### Finding the biaxial strain in the (0001) plane that gives Ti (hcp) a chosen Drude plasma energy

We want to find the biaxial strain in the (0001) plane at which Ti (hcp) has a Drude plasma energy of 3.69 eV, give or take 0.01 eV. To get there we run PBEsol calculations in the unnamed plane-wave code. The list of possible settings is short: -3.6, -2.4, -1.2 and 0 %. Nothing outside that list can be run.

Starting at 0 %, we get 3.94 eV. Starting at the edge of the available settings gave a value above what we want. Nothing lies past that edge, so the search can only continue inward, with −1.2 %. That run gives 3.89 eV. That step went the right way but not far enough, so we go on to −2.4 %. It gives 3.81 eV. The linear estimate from the last two runs is about −4.2 %. We take −3.6 %, the nearest setting we have, which gives 3.70 eV. That is within the tolerance, and the search stops after four runs.

Here are all the runs described above, in the order they were made.

\begin{tabular}{lr}
\hline
strain (\%) & Drude plasma energy (eV) \\
\hline
0 & 3.94 \\
-1.2 & 3.89 \\
-2.4 & 3.81 \\
-3.6 & 3.70 \\
\hline
\end{tabular}